**Choosing the pressure that gives ZnSnN2 (Pna2_1) a target density**

Here is a search problem. For ZnSnN2 (Pna2_1), at which pressure does the density come to 6.54 g/cm³ within 0.02 g/cm³? The runs use PBEsol in the unnamed plane-wave code. Only the settings -2, -1, 0, 0.3, 0.7, 3, 5, 7.5 and 10 GPa are open to us, so we work with these.

At 0 GPa, the first calculation gives 6.58 g/cm³. The current value is too high, and pressure raises the density. Both together point to -2 GPa as the next setting. Running it gives 6.49 g/cm³.

The last two runs define a straight line that meets the target at around -0.89 GPa. At -1 GPa, the closest setting, we get 6.54 g/cm³. This meets the target of 6.54 g/cm³ within the tolerance, which took three runs in all.